**Setting the mean nearest-neighbour distance of Y4InAgHg2 (R-3m) through the shear strain between [0001] and [11-20]**

The task was to find, by calculation with PET-OMat-S in UPET 0.3.1, the shear strain between [0001] and [11-20] at which Y4InAgHg2 (R-3m) has a mean nearest-neighbour distance of 3.168 Å within 0.001 Å. Keep in mind that we can run it at 0, +1.12, +2.25 and +3.38 %, and at no other setting.

I started at 0 %, which gave 3.182 Å. Next comes +1.12 %, with a result of 3.179 Å. The reason for this choice is that the first run, at an end of the available settings, gave a value that was too high, which leaves only one side open. The direction was right, but the step was too small. The next run, at +2.25 %, gave 3.174 Å. The linear estimate from the two latest runs is about +3.6 %. At +3.38 %, the nearest setting available, the result was 3.168 Å. That meets the target within the tolerance, so there was no need to go further. In all, the search used four runs.